For PbS (rock salt), we search for the pressure that brings the volume per atom to 26.26 Å³, accepting any result within 0.09 Å³. All runs use PBE in GPAW 26.7.0. Runs are available at 0, 1.5, 3 and 4.5 GPa and at no other settings.

At 0 GPa, the starting point, the calculation yields 27.00 Å³. The value obtained so far is too high. Since pressure lowers the volume per atom, the next run uses 3 GPa, which gives 25.66 Å³. At 1.5 GPa, the available setting closest to the linear estimate of 1.7 GPa from the last two runs, the result is 26.29 Å³. This is within the tolerance, so the search is complete.